Among 11 crystals that contain aluminium, we look for one with a band gap of 0.585 eV within 0.030 eV, calculating the band gap with LDA in VASP 6.6.1 for one candidate at a time. The calculations start from crystal structures relaxed with r2SCAN. The mean atomic mass of each candidate is already known and appears in the following table.

| candidate | structure | mean atomic mass (u) |
|---|---|---|
| AlGa2Sb2As | P3m1 | 81 |
| Al5GaSb2P4 | Cm | 48 |
| NbAl6W | Cmmm | 55 |
| Al5GaP4N2 | Cm | 30 |
| YScAlN3 | Cm | 34 |
| Al2CoO4 | spinel | 25 |
| TiNbAl2Ru4 | R-3m | 75 |
| Al4GaInN6 | Cm | 31 |
| AlIn4P5 | R3m | 64 |
| AlGa3Bi3P | Pmm2 | 112 |
| AlPt2 | P6_3/mmc | 139 |

Earlier results for crystals that contain aluminium show that those with a higher mean atomic mass mostly have a smaller band gap. This guides the choice of candidates.

We calculate AlGa3Bi3P first and obtain 0.000 eV. This is too low, so we turn to a crystal with a lower mean atomic mass: AlGa2Sb2As, with 81 u, which gives 0.000 eV. The result is too low. A lower mean atomic mass points to Al5GaSb2P4, with 48 u, and the calculation gives 0.567 eV. This crystal meets the target of 0.585 eV, and the search stops.